We look for the share of Li replaced by Au at which CsLi3S2 (P-3m1) has a density of 4.1 g/cm³. A deviation of up to 0.3 g/cm³ is accepted. Each run is a PET-OMat-S calculation with UPET 0.3.1. Only the settings 0, 33.3, 66.7 and 100 % are available for runs.

The first run, at 66.7 %, gives 5.1 g/cm³. Too high so far. We do not yet know which way to move, so we test 100 %. This gives 6.6 g/cm³. The last two runs suggest, by a straight line, a setting of about 44 %. The closest we can use is 33.3 %. It gives 3.5 g/cm³. The target of 4.1 g/cm³ lies between the results for 33.3 % and 66.7 %. These two settings are neighbours. Neither result falls within the tolerance. The nearest is 33.3 %, at 3.5 g/cm³. A linear estimate puts the matching setting at about 46 %.